**Setting the density of TiAlGeN (P-6m2) through the choice of pressure**

Question: at which pressure does the density of TiAlGeN (P-6m2) reach 4.35 g/cm³, within 0.02 g/cm³? We answer it with calculations using rev-vdW-DF2 in Quantum ESPRESSO. The available settings are 0, 1.5, 3 and 6 GPa. There are no runs at any other setting.

We start at 0 GPa. That gives 4.08 g/cm³. We know that pressure raises the density. With the current value too low, that points to 3 GPa, and the run there gives 4.34 g/cm³. That is within the tolerance, so the search stops here.